We look for the pressure that brings the change in volume per atom of NbN (WC type) to -0.85 %, allowing a deviation of 0.10 %. Each run uses PBEsol in GPAW 26.7.0. Runs are possible at 3, 6, 9 and 12 GPa and at no other setting.

At 6 GPa, the first calculation gives -1.70 %.

The value lies below the target, but from one run we cannot tell which way to move. A run at 3 GPa gives -0.87 %.

Since this value lies within the tolerance, no further run is needed.